The task is to find, among 11 crystals that contain rhodium, a crystal whose density of states near the Fermi level is 0.87 states/eV per atom to within 0.03 states/eV per atom. The density of states near the Fermi level is computed with HSE06 in the unnamed code, one crystal after another. Each crystal structure was first relaxed with PBEsol, and the calculations started from these geometries. The table lists the mean atomic mass of the candidates, which is known in advance.

<table>
<tr><th>candidate</th><th>structure</th><th>mean atomic mass (u)</th></tr>
<tr><td>PtRhMo6</td><td>Pm-3</td><td>109.2</td></tr>
<tr><td>MnZnNiRh</td><td>Pmmm</td><td>70.5</td></tr>
<tr><td>LaRh2Ge2</td><td>I4/mmm</td><td>98.0</td></tr>
<tr><td>MnGaNiRh</td><td>Pmmm</td><td>71.6</td></tr>
<tr><td>MnInNiRh</td><td>Pmmm</td><td>82.8</td></tr>
<tr><td>MnCoRhGe</td><td>F-43m</td><td>72.4</td></tr>
<tr><td>GaRh3Ge2</td><td>P6/mmm</td><td>87.3</td></tr>
<tr><td>Co3Rh</td><td>Cu3Au type</td><td>69.9</td></tr>
<tr><td>Cu2Rh</td><td>Immm</td><td>76.7</td></tr>
<tr><td>AlGaCu2Rh2Ru2</td><td>P4mm</td><td>79.0</td></tr>
<tr><td>MnAlNiRh</td><td>Pmmm</td><td>60.9</td></tr>
</table>

For crystals that contain rhodium, earlier results suggest a simple rule: a higher mean atomic mass usually means a higher density of states near the Fermi level. We let this rule steer the search.

Our first candidate, LaRh2Ge2, gives 0.33 states/eV per atom. The result is below target, so PtRhMo6, with a higher mean atomic mass of 109.2 u, is next. It gives 0.87 states/eV per atom. The search ends here, since this is the crystal we wanted.